This search goes through 8 crystals of space group Fm-3m that contain bromine to find one with a maximum zone-centre phonon frequency without LO shift of 228 cm⁻¹ within 20 cm⁻¹. The calculations use MACE-MPA-0 in MACE, one crystal at a time. The table below gives the mean nearest-neighbour distance of the candidates, as obtained in earlier calculations.

```
candidate,mean nearest-neighbour distance (Å)
Li3YBr6,2.958
Na2YAgBr6,3.032
Ba2NaBrO6,2.100
Ba2LiBrO6,2.088
NaSr2BrO6,2.050
Cs2InAgBr6,3.003
KBa2BrO6,2.123
YAg3Br6,2.986
```

Earlier results for crystals of space group Fm-3m that contain bromine show that those with a larger mean nearest-neighbour distance mostly have a lower maximum zone-centre phonon frequency without LO shift. This guides the choice of the next candidate.

For KBa2BrO6, the first crystal calculated, the result is 630 cm⁻¹. That is above the target, so we choose Li3YBr6, whose mean nearest-neighbour distance of 2.958 Å is larger. It gives 219 cm⁻¹. The search is complete after two runs, with this crystal as the result.